The task is to find the thickness of a film with (010) faces that brings the density of states near the Fermi level of NiPt5Si3 (Amm2) to 0.222 states/eV per atom, within 0.001 states/eV per atom. Each run is an r2SCAN calculation in VASP. Before these calculations, all structures had been relaxed with PBEsol. Runs are available only at 5.6, 11.3, 16.9 and 22.5 Å.

The search starts at 5.6 Å, which gives 0.428 states/eV per atom. The search starts at the edge of the range of settings. That first value is already too high. So every remaining candidate lies on one side. Next comes 11.3 Å. The result is 0.250 states/eV per atom. The direction was correct. The step was too short. At 16.9 Å, further along, the value is 0.222 states/eV per atom. The result is close enough to 0.222 states/eV per atom. The search is complete after three runs.